This search sought the share of Sb replaced by As giving AlSb (zinc blende) a bulk modulus of 59 GPa, within 1 GPa. All runs used r2SCAN with VASP 6.6.1. Runs were possible only at 0, 25, 50, 75 and 100 %.

The search started at 75 %, which gave 70 GPa. Too high, but one point did not fix the direction. A second run at 50 % gave 65 GPa.

A straight line through the last two runs reached the target at about 20 %. The nearest available setting, 25 %, gave 60 GPa. With 60 GPa at 25 %, the target of 59 GPa was reached after three runs.